## Adjustment of the band gap of AlB3N4 (Pmm2) by pressure

The aim is to determine the pressure for which AlB3N4 (Pmm2) attains a band gap of 2.274 eV, within a tolerance of 0.020 eV. The calculations are carried out in GPAW with RPBE+D3. Relaxation of the crystal structures had been carried out beforehand with PBE+D3(BJ). Calculations are available only at the following settings: 0, 1.5, 3 and 4.5 GPa.

The initial setting is 0 GPa, and the corresponding result is 2.494 eV. At the extreme setting used first, the value was too high. This leaves only the settings on one side to be tried. The run at 3 GPa gives 2.264 eV. With this result inside the tolerance, the search is complete after two runs. An interpolation between the calculated points places the exact value of 2.274 eV at roughly 2.87 GPa.